The task is to pick from 12 crystals of space group P3m1 that contain sulfur one whose band gap is 1.7 eV, to within 0.1 eV. I run PBE calculations in GPAW for one candidate after another. The mean atomic mass of each candidate is already known and listed below.

| candidate | mean atomic mass (u) |
|---|---|
| Hg6TeSe2S3 | 132.11 |
| Cd6TeSe2S3 | 88.02 |
| Mg3Cd3SeS5 | 54.12 |
| Zn6TeSe2S3 | 64.50 |
| CdHg3S4 | 105.30 |
| Mg8TeSe3S4 | 42.95 |
| Ni2Pd2Te2SeS | 87.06 |
| Zn3Hg5SeS7 | 93.91 |
| Mg8SeS7 | 31.11 |
| Tl9SbAs2S9 | 114.26 |
| Zn5CdS6 | 52.64 |
| Ge2SnTe2S | 91.87 |

In earlier results for crystals of space group P3m1 that contain sulfur, the band gap is mostly smaller when the mean atomic mass is higher. This tells me which candidate to try. My first choice is Ge2SnTe2S, which gives 0.6 eV. Too low. I move to a lower mean atomic mass and choose Mg3Cd3SeS5 (54.12 u), which gives 1.6 eV. That matches the target of 1.7 eV within the tolerance, so I stop here.